## A screen of crystals that contain sulfur for a chosen band gap

We search 13 crystals that contain sulfur for one with a band gap of 2.008 eV, within 0.080 eV, computing candidates one by one with PBEsol in GPAW with local orbitals. Geometries were relaxed with HSE06 before the runs reported here. For guidance, the known mean atomic mass of every candidate is listed here.

```
candidate     structure  mean atomic mass (u)
BeAg2SiS4            C2                 47.63
NaAlHg2S4         I-42m                 72.42
ZnS              P6_3mc                 48.72
BeAg2SiS4           I-4                 47.63
ScInAu2S4        P222_1                 85.24
AlAgHg2S4         I-42m                 83.03
CdAg2SiSe2S2         C2                 72.29
Li2ScInS4        P222_1                 37.74
MgGe2SeS2        I4/mmm                 52.11
AlAuHg2S4         I-42m                 94.17
MgSn2SeS2        I4/mmm                 67.47
Cu2ZnSnS4           I-4                 54.93
InAgS2            I-42d                 71.70
```

Guiding the search is a trend seen earlier in crystals that contain sulfur, whose members with a higher mean atomic mass mostly show a smaller band gap. The first candidate is AlAuHg2S4, with a band gap of 0.000 eV. The value lies below the target. Next is MgGe2SeS2, whose mean atomic mass of 52.11 u is lower, and it gives 0.519 eV. Since the result falls short, the next pick has a lower mean atomic mass: Li2ScInS4 at 37.74 u, yielding 2.620 eV. Too high. Moving to a higher mean atomic mass, we try ZnS (48.72 u) and get 1.959 eV. The search is therefore over: this crystal meets 2.008 eV.